### Value of the biaxial strain in the (10-10) plane for a chosen density in HgSe (P3_121)

The task is to find the biaxial strain in the (10-10) plane at which HgSe (P3_121) has a density of 8.706 g/cm³, within 0.020 g/cm³, using PBEsol in VASP 6.6.1. Calculations are available only at the following settings: 0, +1.5, +3 and +4.5 %.

Starting at 0 %, the value comes out as 9.137 g/cm³.

Because stretching a crystal usually lowers its density and the value so far is too high, +3 % is the setting to try next. It gives 8.860 g/cm³.

A straight line through the two latest runs gives about +4.7 %. Rounded to the nearest setting, +4.5 %, the run yields 8.713 g/cm³.

The target of 8.706 g/cm³ is thus met within the tolerance, and the search stops here.